The task is to find the shear strain between [1-100] and [11-20] at which GaN (wurtzite) has a mean nearest-neighbour distance of 1.928 Å, to within 0.001 Å. The mean nearest-neighbour distance is calculated with HISS in the unnamed code. Calculations can only be carried out at the following settings: 0, +2.25, +4.5 and +6.75 %.

The first run, at 0 %, gives 1.932 Å.

Next comes +2.25 %, which gives 1.928 Å. It is chosen because the first run, made at the extreme setting, gave a value that was too high, so only settings on the opposite side are left to try.

No more runs are needed, since this result is within the tolerance of the target.